In this part we want to find which of 13 crystals that contain tantalum has a longitudinal speed of sound of 6.00 km/s, within 0.08 km/s. The longitudinal speed of sound is calculated for one candidate at a time with SevenNet-l3i5 in SevenNet 0.13.0. Earlier calculations give us the volume per atom of each candidate, listed in the following table.

\begin{tabular}{lrr}
\hline
candidate & structure & volume per atom (Å³) \\
\hline
Ta2Nb3P5 & C2/m & 16.3 \\
Ta2MoCN2 & Amm2 & 11.5 \\
LuScTa2O8 & P2 & 12.3 \\
TaNbC & P3m1 & 14.2 \\
TiTa3NbC5 & R3m & 11.1 \\
TiTaAl5Co & P4/mmm & 15.2 \\
TaCuIr2 & P4/mmm & 14.8 \\
Ta2NbC3 & P3 & 12.1 \\
Ba2TaCoO6 & P4/mmm & 13.8 \\
Ta6HgSn & Pm-3 & 18.9 \\
TiTaNbSi6 & P2 & 14.6 \\
LuTa2AlO8 & P2 & 11.5 \\
TiTaV2C4 & P2/m & 9.9 \\
\hline
\end{tabular}

Our choice was guided by earlier results for crystals that contain tantalum, where those with a larger volume per atom mostly have a lower longitudinal speed of sound.

First we calculated TaCuIr2: 4.65 km/s. The result is too low. Ta2MoCN2, with a volume per atom of 11.5 Å³, is a candidate with a smaller volume per atom, and it gives 5.98 km/s. Since this is within the tolerance of the target, we can stop here.